Runs with LDA in ABINIT 10.8.3 are used to find the biaxial strain in the (001) plane at which GaRu (CsCl type) has a Fermi velocity of 4.812 ×10⁵ m/s, to within 0.006 ×10⁵ m/s. Each structure had first been relaxed with r2SCAN. Calculations are available only at the following settings: -1.5, -0.75, 0, +0.75 and +1.5 %.

Starting at 0 %, the result is 4.862 ×10⁵ m/s.

That exceeds the target, but one point alone does not indicate which way to go. A second run at −0.75 % gives 4.899 ×10⁵ m/s.

A linear estimate based on the last two runs gives about +1.01 %. Taking the nearest available setting, +0.75 %, the result is 4.825 ×10⁵ m/s.

The last step went the right way but not far enough, so the next run is at +1.5 %. It gives 4.810 ×10⁵ m/s.

This value is acceptable, being within the tolerance, and the search concludes with four runs in all.

An interpolation between the runs places exactly 4.812 ×10⁵ m/s at about +1.400 %.